Consider PbS2 (Fd-3m). Calculations with PET-OMat-S in UPET are used to find the share of S replaced by Se at which its density equals 5.538 g/cm³, to within 0.060 g/cm³. We are restricted to the settings 0, 37.5, 62.5, 75 and 100 %, and no other runs can be performed.

We begin at 100 % and obtain 6.745 g/cm³. The first run sat at the very edge of the available settings, and its value came out too high. That leaves only one direction in which to move, so the next run uses 62.5 %. The result is 6.321 g/cm³. The value moved the right way, though not far enough. A run further on, at 0 %, gives 5.559 g/cm³. The result is within the tolerance of the target, so we stop here, having made three runs.

The runs discussed so far are gathered here, listed in the order in which they were performed.

| share replaced (%) | density (g/cm³) |
|---|---|
| 100 | 6.745 |
| 62.5 | 6.321 |
| 0 | 5.559 |